Matching a desired Young's modulus within crystals of two elements

A Young's modulus of 79.19 GPa, within 3.00 GPa, was sought among 10 crystals of two elements by calculating one candidate at a time with MEAM in LAMMPS 22 Jul 2025. The volume per atom of each candidate, as known from earlier calculations, is listed in the following table.

```
candidate,volume per atom (Å³)
CoCu (P-3m1),11.5
FePd (P3m1),13.5
Ni3Pt (Cu3Au type),12.0
Ni3Pd (Pmmm),12.1
CoPt (C2/m),13.5
Ni6Pd (Immm),11.6
Ni2Pd (Immm),12.4
Co5Pd3 (P-6m2),12.6
ZrAg (P4/nmm),20.0
MnFe7 (P2/m),11.8
```

For crystals of two elements, earlier results indicate that the Young's modulus is mostly lower where the volume per atom is larger. This was taken into account when the candidates were chosen.

1. The search was begun with MnFe7, for which 213.40 GPa was obtained.
2. Too high a result led to the choice of a crystal with a larger volume per atom, namely ZrAg (20.0 Å³), which yielded 79.39 GPa.

The result matches the target of 79.19 GPa, and the search among the crystals was ended.